**Finding the strain along [110] under uniaxial stress that gives TaSiGe (I4mm) a chosen transverse strain**

For TaSiGe (I4mm), the transverse strain is to reach 0.146 %, within 0.020 %. The strain along [110] under uniaxial stress needed for this is found with PET-OMat-S calculations in UPET 0.3.1. Runs are available only at -2, -1, +1 and +2 %.

Starting at -2 %, the value is 0.282 %. The result so far is too high. Since a crystal that is stretched in one direction usually shrinks across it, the next setting is +1 %. It gives -0.115 %. A straight line through the last two points crosses the target at about -1.0 %. The run at -1 %, the nearest setting, gives 0.132 %. The result is close enough to the target. The search took three runs.